**Determination of the share of Ge replaced by Hf at which Ge3SnO8 (P2) reaches a specified density**

This entry records the search for the share of Ge replaced by Hf at which the density of Ge3SnO8 (P2) reaches 8.3 g/cm³, within 0.1 g/cm³. Each run is a PBEsol calculation performed in CP2K 2026.2. Calculations are available only at the following settings: 0, 33.3, 66.7 and 100 %.

The initial setting is 100 %, and the corresponding result is 9.0 g/cm³. At the extreme setting used first, the value was too high. This leaves only the settings on one side to be tried. The run at 33.3 % gives 7.3 g/cm³.

Linear estimation from the two latest results suggests a setting of about 73 %. The nearest one available, 66.7 %, returns 8.3 g/cm³. This value meets the target of 8.3 g/cm³ within the tolerance, which concludes the search.